Screening crystals that contain lithium by shear modulus

I look for a shear modulus of 42.06 GPa, within 2.00 GPa, among 14 crystals that contain lithium. The calculations are done with SevenNet-0+D3(BJ) in SevenNet 0.13.0, one crystal at a time.

I start from the mean nearest-neighbour distance of the candidates, which is known from earlier calculations:

| candidate | structure | mean nearest-neighbour distance (Å) |
|---|---|---|
| LiInO2 | P4/nmm | 2.00 |
| Li2SnO3 | Cmc2_1 | 1.95 |
| NaLi7F8 | Fm-3m | 2.02 |
| Li6PIO5 | F-43m | 1.88 |
| LiAgAu2Cl8 | P-1 | 2.37 |
| SrLi3ScTe4 | P-43m | 2.85 |
| NaLi3Ta2Nb2O12 | Cm | 1.91 |
| Li2GePbTe4 | I-4 | 2.71 |
| LiAgAu2Br8 | P-1 | 2.52 |
| Li8SiGeO8 | Amm2 | 1.81 |
| SrLi3GaTe4 | P-43m | 2.76 |
| Li3PSe3S | Cm | 2.25 |
| KLiTa2O6 | Pmm2 | 2.03 |
| LiLuF4 | P2/c | 1.97 |

Earlier results tell me that, for crystals that contain lithium, the shear modulus mostly goes down when the mean nearest-neighbour distance goes up. This guides which candidate I try next.

1. To begin, I calculate Li2GePbTe4 and obtain a shear modulus of 2.80 GPa.
2. That is too low, so I turn to a crystal with a smaller mean nearest-neighbour distance: KLiTa2O6, at 2.03 Å. It gives 82.05 GPa.
3. Drawing a straight line through the two latest points, I expect the target at a mean nearest-neighbour distance of about 2.37 Å. I take LiAgAu2Cl8, at 2.37 Å, the nearest one left, and obtain 4.47 GPa.
4. A linear estimate from the last two runs gives a mean nearest-neighbour distance of about 2.21 Å. The closest candidate still available is Li3PSe3S, at 2.25 Å, and it comes out at 5.07 GPa.

This is where the search ends without a match. The rule and the results both point to a mean nearest-neighbour distance between 2.03 Å and 2.25 Å, and no untried candidate has one there. The nearest result belongs to Li3PSe3S, at 5.07 GPa.